For Pb2TeS (R-3m), we search for the biaxial strain in the (11-20) plane that brings the density to 8.102 g/cm³ within 0.008 g/cm³. Each run is a PBEsol calculation in Quantum ESPRESSO. Keep in mind that calculations can be run only at -0.5, 0, +0.5 and +1 %, so the answer has to be one of these settings.

The search begins at +1 %, with a result of 8.051 g/cm³.

The result so far is too low, and stretching a crystal usually lowers its density. On that basis the search continues with +0.5 %, which returns 8.101 g/cm³.

The result lies within the tolerance, which completes the search after two runs.